Among 12 crystals of space group R3m, a crystal is sought whose volume per atom is 13.4 Å³, within 0.8 Å³. Each candidate is calculated in turn with PBEsol, using VASP 6.6.1. Known values of the mean atomic mass for the candidates are as follows.

```
candidate,mean atomic mass (u)
Ti2Mo2CN3,42.7
Ge3PbTe4,116.9
LiBrO3,27.0
K2SI3Br3,81.2
Al4In3As6N,65.4
ScAl2In2N5,39.9
CsRbSI3Br3,96.8
Si4C,24.9
Ag3Au3Pb2,166.1
TiCrCoNiSb2,76.8
Hf2Nb2N3,83.5
AlTlAsP,84.3
```

Earlier results for crystals of space group R3m show that those with a higher mean atomic mass mostly have a larger volume per atom. This guides the choice of candidates.

1. The first candidate is Ag3Au3Pb2, whose volume per atom comes out as 19.5 Å³.
2. This is too high, so a crystal with a lower mean atomic mass is taken next: Ge3PbTe4, whose mean atomic mass is 116.9 u. It gives 28.9 Å³.
3. With Ge3PbTe4, the value moved the wrong way, despite the guide. The mean atomic mass does not account for everything, and further candidates are calculated. Since the result is too high, ScAl2In2N5 is chosen next for its lower mean atomic mass of 39.9 u. The result is 13.2 Å³.

The calculation for ScAl2In2N5 gives 13.2 Å³, which meets the target after three runs.